At which biaxial strain in the (001) plane does SiO2 (rutile) reach a Young's modulus of 490 GPa, within 3 GPa? PBEsol calculations in Quantum ESPRESSO answer this. The calculations can be run at 0, +0.8, +1.6 and +2.4 % and at no other setting.

The run at 0 % comes out at 508 GPa.
Since the first run, at an end setting, already gave a value that is too high, only one side is left. Next: +0.8 %, giving 488 GPa.
The result is close enough to 490 GPa, so the search is complete after two runs.